Among 10 crystals that contain barium, which one reaches a mean nearest-neighbour distance of 2.20 Å, within 0.03 Å? Calculations with optPBE-vdW in VASP go through them one at a time.

The mean atomic mass of each candidate is already known and is listed below.

| candidate | mean atomic mass (u) |
|---|---|
| BaSnO3 (cubic perovskite) | 60.81 |
| BaAl3Cu (I4mm) | 56.36 |
| BaGa3Cu (I4mm) | 82.01 |
| Ba2ZrSnO6 (Fm-3m) | 58.06 |
| BaZrO3 (cubic perovskite) | 55.31 |
| CsBaBr3 (Pnma) | 101.99 |
| BaCuSn3 (I4mm) | 111.40 |
| BaSiO3 (cubic perovskite) | 42.68 |
| Ba3SrCu4O8 (Cm) | 55.11 |
| BaTiO3 (Amm2) | 46.64 |

For crystals that contain barium, earlier data suggest the mean atomic mass and the mean nearest-neighbour distance mostly rise together: a higher mean atomic mass usually means a larger mean nearest-neighbour distance. This steers the search. The first candidate is BaSiO3, with a mean nearest-neighbour distance of 2.07 Å. That is too low, so a crystal with a higher mean atomic mass is next: BaTiO3, whose mean atomic mass is 46.64 u. It gives 2.08 Å. Since the value falls short, we turn to BaZrO3, with a higher mean atomic mass of 55.31 u. The result is 2.29 Å. Joining the last two results with a straight line suggests a mean atomic mass near 51.59 u. Among those left, Ba3SrCu4O8 is nearest with 55.11 u. It comes out at 2.08 Å. The results so far, together with the search rule, narrow the wanted mean atomic mass to between 55.11 u and 55.31 u. Unfortunately, no candidate left to try falls there, so the search ends here. The closest value we saw was 2.29 Å, for BaZrO3.